Which of 12 crystals that contain nitrogen has a density of 5.009 g/cm³, within 0.300 g/cm³? Calculations in VASP 6.6.1 with PBEsol answer this, one candidate after another. We know the mean atomic mass of each candidate in advance. The table shows these values.

| candidate | structure | mean atomic mass (u) |
|---|---|---|
| YSc6N7 | R-3m | 32.6 |
| VWN2 | Pmn2_1 | 65.7 |
| Zr2MoN3 | I4/mmm | 53.4 |
| Sc3AlN | Pm-3m | 35.2 |
| YGaN2 | R-3m | 46.7 |
| Hf8B3NO4 | R-3m | 96.1 |
| Sc3Al2InN6 | C2/m | 32.3 |
| GaIn4Sb4N | Cm | 103.0 |
| ZrHf6C4N3 | R3m | 89.4 |
| ZrHf2CN2 | P-3m1 | 81.4 |
| Ti2NbVN4 | R3m | 37.0 |
| TiNb5N6 | R32 | 49.7 |

Earlier results for crystals that contain nitrogen help here. In them, mean atomic mass and density mostly increase together. The choice of candidate follows from this. First, Zr2MoN3 is calculated. Its density is 7.915 g/cm³. Since the result is too high, the next candidate has a lower mean atomic mass. It is Sc3Al2InN6, whose mean atomic mass is 32.3 u. The calculation gives 5.066 g/cm³. This is within the tolerance of the target. This crystal is the one we were looking for.